I wanted to find out which of 11 crystals of space group Pnma had a maximum atomic spin moment of 1.80 μB, within 0.20 μB. The candidates were calculated one at a time with PBE+U in VASP 6.6.1.

For each candidate, the volume per atom was known from earlier calculations. The values were as follows.

| candidate | volume per atom (Å³) |
|---|---|
| MnSiPbO4 | 14.66 |
| EuIrGe | 20.53 |
| Eu2NiP3 | 21.35 |
| GdMgCu5 | 15.78 |
| SrNiGeO4 | 14.27 |
| EuAg2Te2 | 29.00 |
| GdNiSn | 20.99 |
| BaNiBiO4 | 17.42 |
| MnTlF5 | 16.30 |
| GdNiGe | 18.35 |
| GdNiPb | 21.93 |

Among crystals of space group Pnma, a larger volume per atom had mostly come with a larger maximum atomic spin moment in earlier results, so this trend was followed when picking candidates.

The first calculation was for GdNiPb, and the result was 6.93 μB. This was too high, so a crystal with a smaller volume per atom was chosen next: SrNiGeO4, whose volume per atom was 14.27 Å³. It gave 1.79 μB. This crystal was therefore the one sought, found after two runs.